This search determines the biaxial strain in the (001) plane that brings the energy of the first bright exciton of H4SeCN2 (P-42_1m) to 3.31 eV (tolerance 0.01 eV). Each run is an HSE06+BSE calculation in VASP 6.6.1. Lattice parameters and atomic positions were fixed at the values from an HSE06+D3 relaxation. Runs are available only at 0, +1, +2 and +3 %.

We begin at 0 % and obtain 3.42 eV. The first result, obtained at the outermost setting, exceeds the target. All remaining settings therefore lie in one direction, and the next run, with +2 %, gives 3.35 eV. The last two results, joined by a straight line, point to about +3.1 %. We run the nearest available setting, +3 %, and obtain 3.31 eV. The value falls inside the tolerance, and the search ends here.